# IrO2 (rutile): strain along [100] under uniaxial stress required for a target maximum zone-centre phonon frequency without LO shift

At what strain along [100] under uniaxial stress does the maximum zone-centre phonon frequency without LO shift of IrO2 (rutile) come to 764.78 cm⁻¹, within 0.60 cm⁻¹? This is settled by calculations with HSE06 in the unnamed code. Calculations are available only at -2, -1, 0, +1 and +2 %.

At 0 %, the first run yields 770.40 cm⁻¹. The value exceeds the target, and the way to go is not yet known. A run at -2 % gives 776.76 cm⁻¹. By a linear estimate from the last two runs, the target lies at about +1.8 %. The nearest setting, +2 %, yields 764.85 cm⁻¹. With this value inside the tolerance, no further runs are needed.